In this exercise, the effective electron mass of 8 crystals that contain zinc is calculated candidate by candidate with SCAN in VASP, until one is found at 0.204 mₑ within 0.020 mₑ. Earlier work has established the band gap of all candidates. The values are as follows.

| candidate | structure | band gap (eV) |
|---|---|---|
| ZnSe | P6_422 | 1.2 |
| ZnBeSn2As4 | I-42m | 0.3 |
| RbZn2BO3F2 | R32 | 4.0 |
| MgZnCd2O4 | Amm2 | 0.9 |
| RbZn2BH2O3 | R32 | 4.7 |
| ZnAlPS | R3m | 2.6 |
| CsZnF3 | cubic perovskite | 4.5 |
| RbZn2BCl2O3 | R32 | 4.3 |

For crystals that contain zinc, earlier results indicate that the effective electron mass is mostly larger where the band gap is larger. The choice of candidate is guided accordingly.

The first calculation, for ZnBeSn2As4, yields an effective electron mass of 0.121 mₑ. Too low a value calls for a larger band gap. The next candidate is MgZnCd2O4, at 0.9 eV, and it yields 0.194 mₑ. This crystal is therefore the one sought, and the search ends here.